Search over pressure for a given change in volume per atom in GaN (P6_3/mmc)

The aim is to find the pressure at which the change in volume per atom of GaN (P6_3/mmc) comes to -10.75 %, within 0.40 %, using rVV10 calculations in the unnamed plane-wave code. Calculations can be carried out only at the following settings: 1.5, 3, 4.5 and 6 GPa.

The first run, at 6 GPa, gives -13.23 %.

With the first run at the end of the available range and its result too low, all remaining candidates lie on one side. 4.5 GPa is tried next and gives -11.03 %. The search is complete, since this value is within the tolerance.